Worked exercise: searching crystals of space group P3m1 for a given band gap

There are 12 candidates, all of them crystals of space group P3m1. We want one with a band gap of 3.3 eV, accurate to 0.2 eV. The calculations use r2SCAN, run in VASP. We already know the volume per atom for every candidate from earlier calculations. They are collected in the following table.

```
candidate  volume per atom (Å³)
GaAl3N4                    10.7
GaAlN2                     10.9
ZnGeSb2                    28.7
Al2InN3                    12.1
In4Sb3N                    30.0
ScAl7N8                    10.9
Ga2InAs3                   24.6
Sn2C                       21.9
Mg3BiSb                    27.0
Y3AlN4                     16.2
AlGa2As3                   22.8
GaIn2P3                    23.9
```

We can use a trend found in earlier results for crystals of space group P3m1. In these crystals, the band gap is mostly smaller where the volume per atom is larger. That guides our choice.

A first calculation for In4Sb3N yields a band gap of 0.0 eV.

The result falls short of the target. The next candidate should have a smaller volume per atom. We take Y3AlN4, whose volume per atom is 16.2 Å³, and obtain 2.0 eV.

This is too low. So we choose a crystal with a smaller volume per atom: GaAl3N4, with 10.7 Å³. It gives 3.9 eV.

A linear estimate from the last two results suggests a volume per atom of about 12.4 Å³. Among those left, Al2InN3 is nearest, at 12.1 Å³. Its result is 1.6 eV.

Too low. Next comes GaAlN2, with a smaller volume per atom of 10.9 Å³. It yields 3.4 eV.

The value matches the target within the tolerance. This crystal is the one sought, found after five runs.